Calculations at the MACE-MPA-0 level in MACE are used here to find, one by one, which of 10 arsenic-doped crystals has a substitution energy of 0.782 eV, within 0.100 eV.

From earlier calculations, change in volume per atom is already known for each candidate:

| candidate | crystal structure | defect | change in volume (%) |
|---|---|---|---|
| CuPN2 | I-42d | As-doped, cell of 40 atoms | 4.46 |
| Si5Ge | P-3m1 | As-doped, cell of 48 atoms | -0.21 |
| SiC | P6_3mc | As-doped, cell of 32 atoms | 0.75 |
| Sc3InN2 | P6_3/mmc | As-doped, cell of 36 atoms | 3.57 |
| ZrSO | P4/nmm | As-doped, cell of 24 atoms | 0.68 |
| Sn5Se3S2 | C2/m | As-doped, cell of 30 atoms | -0.31 |
| TaNbN | P31m | As-doped, cell of 27 atoms | 4.19 |
| Cd3TeSeS | P3m1 | As-doped, cell of 36 atoms | 0.41 |
| TaGe2 | P6_222 | As-doped, cell of 27 atoms | 0.13 |
| NbSiC2 | P3m1 | As-doped, cell of 32 atoms | 3.72 |

Earlier results for arsenic-doped crystals show that those with a larger change in volume per atom mostly have a higher substitution energy. This guides the choice among the candidates. Starting with As-doped Sc3InN2, the calculation gives 2.870 eV. Too high. Next is As-doped ZrSO, whose change in volume per atom of 0.68 % is smaller, with a result of 1.891 eV. Since the result is above the target, As-doped Sn5Se3S2 is chosen next for its smaller change in volume per atom of -0.31 %. Its result is 0.833 eV. Being within the tolerance, this crystal concludes the search.